Which of 12 crystals that contain germanium has a shear modulus of 16.22 GPa, within 2.00 GPa? Candidates are calculated one at a time with SevenNet-l3i5 in SevenNet. From earlier runs, the volume per atom of each candidate is as follows.

| candidate | structure | volume per atom (Å³) |
|---|---|---|
| PdPt3Si2Ge2 | Pm | 16.17 |
| GeSn | wurtzite | 29.15 |
| ZrSi5Ge6 | Cm | 21.64 |
| Cd2GeSnO6 | R3 | 11.89 |
| CoPtSiGe | Pm | 14.18 |
| Co2Ni2SiGe3 | Pm | 13.04 |
| ZrGe2S2O4 | P1 | 18.42 |
| Si7Ge3Sn2 | Cm | 23.42 |
| ZnCdGeSnO6 | R3 | 11.92 |
| Hf2V2SiGe | P4mm | 16.35 |
| Ga2CdGeN4 | I-4 | 12.64 |
| Ca2Ge3O8 | C2/m | 12.11 |

For crystals that contain germanium, past results show a larger volume per atom usually together with a lower shear modulus. Candidates are picked accordingly.

Cd2GeSnO6 is calculated first and gives 70.17 GPa. The result lies above the target, so the search moves to a larger volume per atom. GeSn, at 29.15 Å³, gives 16.59 GPa. This is the crystal we were looking for, so the search stops here.